### Pressure needed for a target band gap of ZnPbSeS (P3m1)

The question is at which pressure the band gap of ZnPbSeS (P3m1) comes to 0.632 eV, within 0.020 eV. The runs use PBE in VASP 6.6.1. Only the settings 0, 2, 4 and 6 GPa can be computed.

The first run, at 6 GPa, gives 0.526 eV. Run 1 was at an end of the available range. The value was too low. The search continues on the one remaining side. Setting 4 GPa gives 0.627 eV. The result is close enough to the target. No further run is needed.